We want the biaxial strain in the (001) plane at which TaAl2W3Mo2 (C2) has a density of 13.373 g/cm³, to within 0.010 g/cm³. To find it we run PBEsol in VASP at several settings. Runs are possible only at -1.5, -1, -0.5 and 0 %.

We start at 0 % and get 13.187 g/cm³. The value so far is too low. Since stretching a crystal usually lowers its density, the next setting to try is -1 %, which gives 13.380 g/cm³. This is close enough to the target of 13.373 g/cm³, and the search stops after two runs. The setting that would give exactly 13.373 g/cm³ lies, by interpolation, near -0.964 %.